# Searching crystals that contain hafnium for a target formation energy

Here the question is which of 14 crystals that contain hafnium gives a formation energy of −2.886 eV/atom. A deviation of 0.100 eV/atom is allowed. The formation energy is calculated candidate by candidate, using PBE in VASP 6.6.1.

For each candidate, the mean atomic mass is known in advance. It is shown below.

```
candidate	mean atomic mass (u)
HfTaV2Si4 (Pmmm)	71.71
HfTiCd2O6 (I4/m)	54.72
Hf2SN2 (P-3m1)	83.41
ZrHf2GeO8 (P2)	54.07
HfVO4 (P-4m2)	48.90
KScHf2O6 (Amm2)	53.70
HfNb3Si4 (Pm)	71.19
HfW2SnO10 (Cm)	58.92
ZrHf5C2N4 (Cmmm)	88.64
HfNbC2 (C2/c)	73.85
HfTa3Si3Ge (Pm)	109.78
Sr2HfTaO6 (P4/mcc)	63.07
ZrHfNb2O8 (C2/m)	48.63
Hf5SnN8 (F-43m)	80.23
```

The choice is guided by earlier results. In crystals that contain hafnium, the mean atomic mass and the formation energy mostly rise together. A higher mean atomic mass points to a higher formation energy.

HfTaV2Si4 is calculated first. The result is −0.278 eV/atom. Too high. The next candidate needs a lower mean atomic mass. That is ZrHfNb2O8, at 48.63 u. Its result is −2.954 eV/atom. That is close enough to −2.886 eV/atom. So this crystal is the answer. It took two runs.